Among 14 crystals of space group R3, one with a minimum direct gap of 2.75 eV, within 0.20 eV, is sought. The minimum direct gap is calculated for one candidate after another with HSE06 in the unnamed code. Structures relaxed previously with PBE were used for these calculations.

Known values of the mean atomic mass are given for all candidates in the following table.

```
candidate    mean atomic mass (u)
AlGa5As6                       69
Ti2AlCuO6                      28
MgZnSiGeO6                     29
Na2Nb2Se3O3                    52
AlGaIn2O6                      42
Na2Nb2S3O3                     38
Ru4SiGe3                       81
ScGaIn2O6                      44
Al3GaO6                        25
YGaIn2O6                       48
MgZnSn2O6                      42
TiMn2SnO6                      37
Na2Ta2S3O3                     55
ZnCdSn2O6                      51
```

It is known from earlier results for crystals of space group R3 that the minimum direct gap is mostly smaller when the mean atomic mass is higher. The search is directed accordingly.

As the first candidate, MgZnSn2O6 is calculated, and its minimum direct gap comes out as 3.64 eV. The value lies above the target. The next candidate, ZnCdSn2O6, has a higher mean atomic mass (51 u) and yields 2.79 eV. The target is met by this crystal, so no further candidates are examined.